Using PBEsol in VASP, we calculate the density of 13 crystals of space group R-3 that contain oxygen one at a time until one comes to 8.801 g/cm³, within 0.200 g/cm³.

For each candidate the mean atomic mass is known in advance, as shown in the following table.

```
candidate   mean atomic mass (u)
Li8WO6                      22.4
Li8VO6                      13.5
Mg6TeSeO12                  27.2
Y2PtSnO6                    58.8
CaTi4P6O24                  22.9
Ba2TaBiO6                   76.1
Li2NbVO6                    25.4
Lu6AlGaO12                  66.9
CaLa2TiO6                   46.2
CaAl2SnO6                   30.9
CaZnC2O6                    22.5
Cd2SiGeO6                   42.2
Y3ScO6                      40.8
```

Among crystals of space group R-3 that contain oxygen, a higher mean atomic mass has mostly gone together with a higher density in earlier results, and we use this to choose. The first candidate is Cd2SiGeO6, with a density of 7.135 g/cm³. To bring the value up, we pick Lu6AlGaO12, whose mean atomic mass of 66.9 u is higher. This yields 8.877 g/cm³. This is the crystal we were looking for, and the search ends here.